Selecting one of the crystals of space group Pm by its Debye temperature

We want a crystal among 17 crystals of space group Pm whose Debye temperature is 317.0 K to within 20.0 K. Each candidate is calculated separately with PBEsol in the unnamed code. Known volumes per atom from earlier calculations, one per candidate:

| candidate | volume per atom (Å³) |
|---|---|
| In4Se3S | 25.0 |
| La3YO6 | 15.3 |
| Al4Ga2Sb3P3 | 24.4 |
| Si2Ge3SnN8 | 12.4 |
| Si7Ge | 20.3 |
| Al2GaInP4 | 21.5 |
| TaNbMo2As8 | 17.1 |
| Si7Sn | 21.5 |
| AlGaIn2P4 | 22.7 |
| Y2ScGaN4 | 14.9 |
| ZrSi7C8 | 11.0 |
| Mg2ZnCdTe4 | 32.1 |
| ScIn3N4 | 15.1 |
| Si7Pb | 21.9 |
| SbP3 | 20.0 |
| ZrHfTi2Si4 | 15.8 |
| Mg4ZnCdO6 | 10.1 |

Earlier calculations on crystals of space group Pm show volumes per atom and Debye temperatures mostly moving in opposite directions: a larger volume per atom tends to come with a lower Debye temperature. The search relies on this.

We begin with Si2Ge3SnN8. Its Debye temperature comes out as 550.1 K.

To bring the value down, the next choice has a larger volume per atom: SbP3, with 20.0 Å³, giving 301.8 K.

This crystal is the match, and the search concludes.